Which of 12 crystals that contain vanadium has an elastic constant C12 of 23 GPa, within 4 GPa? I calculate the elastic constant C12 with SevenNet-0 in SevenNet 0.13.0, one candidate at a time.

From earlier calculations, I already have the volume per atom for every candidate:

| candidate | volume per atom (Å³) |
|---|---|
| TiVCr2C2 (P4mm) | 10.57 |
| V6AlSn (Pm-3) | 14.62 |
| VSiGe (I4mm) | 13.75 |
| VSn3TeS7 (R3m) | 24.23 |
| ZrVN2 (P-6m2) | 10.47 |
| Ti3VC4 (Pm-3m) | 9.89 |
| VAl2Mo5 (P-4m2) | 15.18 |
| V3Ga3N8 (P-6) | 13.54 |
| Ta3V7Ge6 (P-62m) | 14.84 |
| La2VAlO6 (P4/mmm) | 11.76 |
| V2Co (I4/mcm) | 12.70 |
| V2Ni (antifluorite) | 14.29 |

For crystals that contain vanadium, a larger volume per atom has mostly gone with a lower elastic constant C12 in earlier results, and this guided my choice.

For ZrVN2, the first candidate, I get 199 GPa.

The result is too high. I move to a larger volume per atom and try VSn3TeS7 (24.23 Å³), which gives 21 GPa.

This is the crystal I was looking for.